## Search for the biaxial strain in the (001) plane that gives GaSb (zinc blende) the wanted maximum zone-centre phonon frequency without LO shift

Here the question is at what biaxial strain in the (001) plane the maximum zone-centre phonon frequency without LO shift of GaSb (zinc blende) comes to 204.44 cm⁻¹ within 0.70 cm⁻¹, and it is answered by PW91 calculations run in GPAW. Only the settings 0, +1.5, +3 and +4.5 % were accessible in the calculations.

A value of 212.34 cm⁻¹ is obtained in the first run, at 0 %. At the outermost setting the value already exceeded the target, which leaves settings on one side only. Of these, +1.5 % is run next, with a result of 209.03 cm⁻¹. A linear estimate from the last two points puts the target near +3.6 %, so the next run is at +3 %, the closest available setting. It yields 204.25 cm⁻¹. The result meets the target of 204.44 cm⁻¹ within the tolerance, which ends the search.